### Searching crystals that contain oxygen for a target minimum direct gap

The aim is to find, among 11 crystals that contain oxygen, a crystal whose minimum direct gap comes to 1.9 eV within 0.1 eV. The minimum direct gap of one candidate at a time is calculated with HSE06@PBE in GPAW. The geometries come from an earlier relaxation with r2SCAN and were kept as they were for the present calculations.

The following table lists the candidates together with their mean atomic masses, which were available beforehand.

| candidate | structure | mean atomic mass (u) |
|---|---|---|
| CaZn3O4 | Cm | 38 |
| Ca2NbBiO6 | I4/m | 48 |
| La2LuY3O9 | P3m1 | 58 |
| GeO2 | P6_422 | 35 |
| HfGeO4 | I4_1/a | 53 |
| CaO | rock salt | 28 |
| RbO | P6_3/mmc | 51 |
| CsKHfH6O6 | R3 | 30 |
| KBe2BH2O3 | R32 | 13 |
| LaTaN2O | Fmmm | 73 |
| PbZrO3 | Pbam | 69 |

Earlier results for crystals that contain oxygen show that those with a higher mean atomic mass mostly have a smaller minimum direct gap, and this guided the choice of candidates. The first candidate is HfGeO4, which gives 6.4 eV. That result is too high, so the next candidate is a crystal with a higher mean atomic mass: LaTaN2O, whose mean atomic mass is 73 u. It gives 1.9 eV. That result matches the target of 1.9 eV, so this crystal is the one that was sought.